### Choosing among crystals that contain scandium by effective hole mass

In this exercise, the effective hole mass of 11 crystals that contain scandium is calculated one candidate at a time, using revTPSS in VASP, until one comes within 0.06 mₑ of 0.54 mₑ. The geometries come from an earlier relaxation with PBEsol. For each candidate the band gap is known from earlier work, and the values are shown below.

| candidate | structure | band gap (eV) |
|---|---|---|
| ScAl2GaN4 | Pm | 3.0 |
| LaSc3B4O12 | R32 | 4.7 |
| YSc3AlN5 | Cm | 0.3 |
| Sc3GaIn2N6 | P3m1 | 0.7 |
| Sc2AsN | Cm | 1.0 |
| YScAl3N5 | Cm | 1.4 |
| ScAlN2 | P-4m2 | 2.1 |
| LaScBe2O5 | Cc | 4.4 |
| Sc2AlIn3N6 | Amm2 | 1.3 |
| Y2ScAlGa4N8 | P3m1 | 1.8 |
| ScH2F | P4/mmm | 2.8 |

Previous work on crystals that contain scandium shows that a larger band gap mostly comes with a larger effective hole mass, which gives us a sensible order in which to try the candidates.

First, Sc2AlIn3N6 is calculated, giving an effective hole mass of 1.70 mₑ. Too high. A smaller band gap should help, so YSc3AlN5 is next, with a band gap of 0.3 eV. It gives 0.42 mₑ. From a straight line through the two most recent results, we need a band gap of about 0.4 eV. Sc3GaIn2N6, with 0.7 eV, is the closest of the remaining candidates and gives 0.45 mₑ. Since the value is too low, we try Sc2AsN, whose band gap is larger at 1.0 eV. The result is 0.50 mₑ. That is within the tolerance, so the search ends here after four runs.